**Target minimum direct gap of As2Se3 (C2/m) reached through the number of layers**

For As2Se3 (C2/m), the number of layers giving a minimum direct gap of 1.09 eV (within 0.01 eV) is determined by a series of SCAN runs in VASP. Relaxation of the structures had been carried out beforehand with PBE+D3(BJ). Calculations are available for 1, 2, 3 and 4 layers only.

Starting at 4 layers, a value of 0.86 eV is obtained. Since the value at the extreme setting was already too low, the search is limited to the settings on one side. 3 layers is tried next and gives 0.89 eV. The direction was correct, though the target was not yet reached. At 1 layer, further along, 1.09 eV is obtained. This result lies within the tolerance, so no further runs are made.

The complete sequence of runs is given in the table below.

| layers | minimum direct gap (eV) |
|---|---|
| 4 | 0.86 |
| 3 | 0.89 |
| 1 | 1.09 |